Our question is this: which biaxial strain in the (0001) plane brings the effective hole mass of WMoSe2S2 (P3m1) to 0.716 mₑ, to within 0.003 mₑ? To find out, we run calculations with PBE+D3(BJ) in VASP. One practical point before we go on: calculations can be done only at -1, -0.5, 0, +0.5 and +1 %.

At 0 %, the first calculation gives 0.762 mₑ. The result is too high, but a single run does not show which way to move. A second run at +0.5 % gives 0.725 mₑ. That was the right direction, but we are still short of the target. Going on to +1 % gives 0.717 mₑ. We have hit the target of 0.716 mₑ closely enough, so no more runs are needed. In total the search took three runs.